### Screening crystals that contain aluminium by elastic constant C33

Which of 11 crystals that contain aluminium has an elastic constant C33 of 207 GPa, within 8 GPa? The elastic constant C33 is calculated one candidate at a time with SevenNet-0 in SevenNet 0.13.0.

Earlier calculations give the volume per atom for each candidate. These values are listed below.

```
candidate    structure  volume per atom (Å³)
Ti3Al3C5      P6_3/mmc                 10.83
Al4As3P           P3m1                 22.85
TaAl            P4/mmm                 16.68
Y3AlN4            R-3m                 13.18
Y2AlInO6            R3                 12.48
TaMnZnAl9        P-6m2                 16.32
Al3BiO6             R3                 10.17
Al2Ga5SbAs6        R3m                 24.60
Al6SbN5           P3m1                 13.06
Al5AsP2N2          R3m                 16.63
Al2CuPt         P4/mmm                 14.06
```

The choice is guided by earlier results for crystals that contain aluminium. In these, the elastic constant C33 is mostly lower where the volume per atom is larger.

We start with Al2Ga5SbAs6, which gives 97 GPa. Too low. Next is TaAl, whose volume per atom is smaller at 16.68 Å³. The result is 202 GPa. This crystal is the one that was looked for.